**Finding the share of Ag replaced by Cu that gives ZrTiAg (P4/nmm) the wanted lattice parameter c**

Calculations with the unnamed plane-wave code at the PBEsol level are employed to determine the share of Ag replaced by Cu at which the lattice parameter c of ZrTiAg (P4/nmm) equals 9.005 Å within 0.020 Å. It should be kept in mind that the available settings are limited to 0, 25, 50, 75 and 100 %.

At 50 %, the initial calculation yields 9.125 Å.

The result exceeds the target, but one run alone does not reveal which way to move, so a further calculation at 75 % follows and gives 9.002 Å.

This lies within the tolerance, and the search ended there.

Exactly 9.005 Å would, by interpolation between the runs, be attained near 74.4 %.